This section searches 13 crystals of two elements for a maximum zone-centre phonon frequency without LO shift of 503 cm⁻¹ within 20 cm⁻¹, calculating one candidate at a time with PET-OMat-S in UPET.

Earlier calculations provide the volume per atom for all candidates. These values are collected below.

```json
[
  {"candidate": "Hf5Se4", "structure": "I4/m", "volume per atom (Å³)": 21.309},
  {"candidate": "Ti8Cr", "structure": "I4/mmm", "volume per atom (Å³)": 16.613},
  {"candidate": "V3Cu2", "structure": "I4/mmm", "volume per atom (Å³)": 12.894},
  {"candidate": "NiRu2", "structure": "P-62m", "volume per atom (Å³)": 12.885},
  {"candidate": "Cu2Au", "structure": "cubic Laves", "volume per atom (Å³)": 13.818},
  {"candidate": "TaW4", "structure": "C2/m", "volume per atom (Å³)": 16.504},
  {"candidate": "LaAl4", "structure": "I4/mmm", "volume per atom (Å³)": 21.303},
  {"candidate": "Ge3N4", "structure": "P31c", "volume per atom (Å³)": 12.771},
  {"candidate": "Li2F", "structure": "CdI2 type", "volume per atom (Å³)": 12.107},
  {"candidate": "Al2Cd", "structure": "CdI2 type", "volume per atom (Å³)": 18.744},
  {"candidate": "Ge11Pb5", "structure": "P3m1", "volume per atom (Å³)": 29.852},
  {"candidate": "Al5Mo3", "structure": "P4/mmm", "volume per atom (Å³)": 15.313},
  {"candidate": "Mo8N5", "structure": "P-4m2", "volume per atom (Å³)": 11.586}
]
```

Within crystals of two elements, those with a larger volume per atom have in earlier results mostly shown a lower maximum zone-centre phonon frequency without LO shift. The next candidate is chosen with this in mind.

1. Starting with Mo8N5, one obtains 644 cm⁻¹.
2. This is too high, so a crystal with a larger volume per atom is taken next: Al5Mo3, with a volume per atom of 15.313 Å³. It gives 365 cm⁻¹.
3. A straight line through the two latest results reaches the target at a volume per atom near 13.470 Å³. With 13.818 Å³, Cu2Au is the nearest remaining candidate and gives 327 cm⁻¹.
4. The result for Cu2Au moved away from the target, contrary to the rule of thumb, so the volume per atom alone does not determine the outcome. The search continues. Since the value is too low, the search moves to a smaller volume per atom and takes Li2F (12.107 Å³), which yields 493 cm⁻¹.

This is the crystal that was looked for, and the search stops here.